The search varies the strain along [110] under uniaxial stress until the density of states near the Fermi level of Fe2PCl (P4mm) matches 0.769 states/eV per atom within 0.006 states/eV per atom, using LDA in GPAW 26.7.0 with local orbitals. The geometries rest on a prior relaxation with rev-vdW-DF2, a different method from the one used for the values. Runs are possible at -2, -1, 0, +1 and +2 % only.

A first run at 0 % returns 0.732 states/eV per atom. Too low so far. Since one run cannot show the direction, the search tries +2 % next, which gives 0.787 states/eV per atom. The last two runs, joined by a straight line, point to about +1.3 %. The search takes +1 %, the nearest available, and obtains 0.758 states/eV per atom. No available setting meets the target of 0.769 states/eV per atom. It lies between the results for the neighbouring settings +1 % and +2 %, neither of which comes close enough. The nearer one, +1 %, gives 0.758 states/eV per atom, and linear interpolation places the target near +1.4 %.